The problem is to find the pressure at which the volume per atom of Ni (Pm-3m) reaches 12.42 Å³, within 0.05 Å³. Calculations with PBE in the unnamed plane-wave code are used to answer it. The admissible settings for a run are -2, -1, 0, 0.3, 0.7, 1.5, 3, 7.5 and 10 GPa. No other values can be treated.

We begin at 0 GPa, which yields 12.65 Å³. We know from physics that pressure lowers the volume per atom. With the present value too high, the appropriate next setting is 1.5 GPa, and the calculation there gives 12.51 Å³. From a linear estimate based on the last two runs, the target should be reached at about 2.46 GPa. The run at 3 GPa, the nearest possible setting, gives 12.39 Å³. This lies within the tolerance of the target, and the search ends here after three runs.